For WMoSe4 (Pmma), which biaxial strain in the (100) plane brings the strain normal to the plane to 0.5 %, within 0.1 %? Each trial is a PBE+D3(BJ) calculation in GPAW. The available settings are -2, -1, +1 and +2 %. There are no runs at any other setting.

The first calculation, at −2 %, yields 0.8 %. Current value: too high. The physics says that a crystal that is stretched in a plane usually gets thinner across it, so the next setting is −1 %, and it yields 0.4 %. That is within the tolerance, so the search stops here. Exactly 0.5 % lies at about −1.25 %, interpolated between runs.